This search looks for the pressure at which the volume per atom of NbCo2 (P6_3/mmc) comes to 12.100 Å³, to within 0.050 Å³. PET-OMat-S calculations, run in UPET 0.3.1. The available settings are 0, 5, 10 and 20 GPa, and no others can be run.

The starting run, at 0 GPa, yields 12.663 Å³.

Current result: too high. Because pressure lowers the volume per atom, 10 GPa is the setting to try next. The run gives 12.127 Å³. This is within tolerance of the target, so the search ends.